Finding the share of Al replaced by Ga that gives AlN (zinc blende) a set density

Unnamed-code calculations with r2SCAN guide the search. The target is a density of 4.8 g/cm³ for AlN (zinc blende), within 0.1 g/cm³. We vary the share of Al replaced by Ga. Only a fixed set of settings is available: 0, 25, 50, 75 and 100 %.

We start at 0 %. The result is 3.3 g/cm³.

With the first run placed at the extreme end of the range and its result too low, the search could only move in one direction. 50 % was therefore tried next, giving 4.8 g/cm³. This meets the target of 4.8 g/cm³. The search ends.